### A search by band gap among crystals that contain zirconium

Among 11 crystals that contain zirconium, we look for one that reaches a band gap of 5.298 eV, within 0.200 eV, calculating each candidate with SCAN in VASP. LDA provides the relaxed crystal structures that these calculations start from. We start from the mean atomic mass of each candidate, which the table gives:

\begin{tabular}{lrr}
\hline
candidate & structure & mean atomic mass (u) \\
\hline
ZrHfN2 & P-6m2 & 74 \\
ZrTiCl2F2 & P-6m2 & 41 \\
ZrSi2GeN4O2 & P1 & 31 \\
Ba2ZrPbO6 & P4/mmm & 67 \\
ZrTiSi4 & Amm2 & 42 \\
SrZrN2 & R-3m & 52 \\
ZrGeO4 & Cmmm & 38 \\
Zr3TiSe8 & Pmm2 & 79 \\
ZrO2 & P4\_2/nmc & 41 \\
Sc4ZrHfSi2O14 & Cm & 33 \\
Y4ZrHfSi2O14 & Cm & 41 \\
\hline
\end{tabular}

Among crystals that contain zirconium, a higher mean atomic mass mostly goes with a smaller band gap, as earlier results show. The search uses this to choose its candidates. A first calculation for Ba2ZrPbO6 yields 2.058 eV. A lower mean atomic mass should raise the value, so we try ZrTiCl2F2 (41 u) and find 0.000 eV. With ZrTiCl2F2, the result departs from the target despite the rule of thumb, so the mean atomic mass alone does not settle it. A lower mean atomic mass should raise the value, so we try Sc4ZrHfSi2O14 (33 u) and find 5.305 eV. This crystal is therefore the one the search looks for.